The task is to identify which of 10 crystals of space group C2/m has a shear modulus of 70.21 GPa, within 6.00 GPa. The shear modulus is calculated with PET-OMat-S in UPET, one candidate at a time.

Earlier calculations provide the mean nearest-neighbour distance for every candidate, as given in the following table.

```
candidate   mean nearest-neighbour distance (Å)
Hf2TaNb2C5                                2.259
YSc6InN8                                  2.254
HfTiN2                                    2.159
In2NiAg                                   2.685
HfTi3C4                                   2.174
Pb6SeS5                                   2.997
Fe5CoNi4                                  2.495
Nb2Mo3                                    2.762
VReSi4                                    2.545
Pb7Te6Se                                  3.224
```

In earlier results for crystals of space group C2/m, the crystals with a larger mean nearest-neighbour distance mostly have a lower shear modulus. The search makes use of this.

Starting with In2NiAg, one obtains a shear modulus of 27.08 GPa. This is too low, so a crystal with a smaller mean nearest-neighbour distance is taken next. The choice is Fe5CoNi4, with a mean nearest-neighbour distance of 2.495 Å, and it gives 72.32 GPa. This crystal therefore meets the target of 70.21 GPa, and the search concludes after two runs.